### Effective electron mass among crystals that contain silicon

For 12 crystals that contain silicon, the effective electron mass is not yet known. The crystal that reaches 0.214 mₑ, within 0.030 mₑ, is located by calculating the candidates successively with PBEsol in VASP. The minimum direct gap of each candidate, known from earlier calculations, is listed in the table below.

<table>
<tr><th>candidate</th><th>structure</th><th>minimum direct gap (eV)</th></tr>
<tr><td>ZnGa6SiN8</td><td>Pm</td><td>1.64</td></tr>
<tr><td>ZnSi2SnO7</td><td>C2</td><td>3.19</td></tr>
<tr><td>K2La2SiC3O12</td><td>Pm</td><td>3.35</td></tr>
<tr><td>Si3CO8</td><td>R3m</td><td>5.07</td></tr>
<tr><td>SnSiO4</td><td>P6_3</td><td>3.11</td></tr>
<tr><td>SiGeP2O</td><td>Cc</td><td>1.24</td></tr>
<tr><td>Sr2SiGeO6</td><td>Fm-3m</td><td>1.29</td></tr>
<tr><td>SiC</td><td>wurtzite</td><td>3.85</td></tr>
<tr><td>ZrHfSiGeO8</td><td>Imm2</td><td>1.44</td></tr>
<tr><td>Zr2HfSiO8</td><td>I-42m</td><td>4.42</td></tr>
<tr><td>BaHg2Si2Se7</td><td>Pc</td><td>1.06</td></tr>
<tr><td>Si3CO8</td><td>P3m1</td><td>5.09</td></tr>
</table>

The selection is guided by a trend found earlier for crystals that contain silicon: those with a larger minimum direct gap tend to have a larger effective electron mass.

ZnSi2SnO7 is calculated first and gives 0.378 mₑ. A smaller minimum direct gap is called for, as the last value was too high. For ZnGa6SiN8, with a minimum direct gap of 1.64 eV, the calculation gives 0.203 mₑ. Since this result is within the tolerance, the crystal in question is the one looked for.